Using PBE+D3(BJ) in Quantum ESPRESSO 7.5, the minimum direct gap is calculated candidate by candidate until one of the 9 crystals of space group Cm that contain bromine comes within 0.080 eV of 0.439 eV.

The table below lists the formation energy of each candidate, taken from earlier calculations.

```
candidate,formation energy (eV/atom)
ZnCdBr2Cl2,-1.127
LiAlBr2Cl2,-1.597
AlAgBr2Cl2,-1.099
Cd3HgBr3Cl5,-1.017
AlCuBr2Cl2,-1.040
AlAuBr2Cl2,-0.917
Bi2IBr,-0.559
Bi2I5Br,-0.826
Bi2I3Br3,-0.881
```

Guided by earlier results for crystals of space group Cm that contain bromine, the search assumes that a higher formation energy mostly means a smaller minimum direct gap.

1. The search begins with AlAuBr2Cl2, which gives 1.316 eV.
2. Too high. The search turns to Bi2IBr, whose formation energy of -0.559 eV/atom is higher, and finds 0.418 eV.

This is the crystal that was looked for, so the search ends here.